At which share of P replaced by N does the lattice parameter c of Al2AsP (P3m1) come to 6.019 Å, within 0.030 Å? Calculations with r2SCAN in VASP are used to answer this. Calculations are available only at the following settings: 0, 33.3, 66.7 and 100 %.

The first run, at 0 %, gives 6.467 Å. With the first value too high at an end of the available range, all remaining settings lie on one side of it. Next comes 66.7 %, at which the result is 6.033 Å. As this falls within the tolerance, the search is complete.